Finding the biaxial strain in the (111) plane that gives LiF (rock salt) a target in-plane stress

The question is at which biaxial strain in the (111) plane the in-plane stress of LiF (rock salt) reaches 3.25 GPa, within 0.40 GPa. I answered it with PBEsol calculations in VASP. You can't pick an arbitrary value here. Runs are possible only at -2, -1, +1 and +2 %.

A first calculation at +1 % comes out at 1.69 GPa.

At this point the result is too low. The physics helps here: more stretching needs more tensile stress. So +2 % is the sensible next step, and it returns 3.24 GPa. This is within tolerance. The answer is +2 %, giving 3.24 GPa, found after two runs.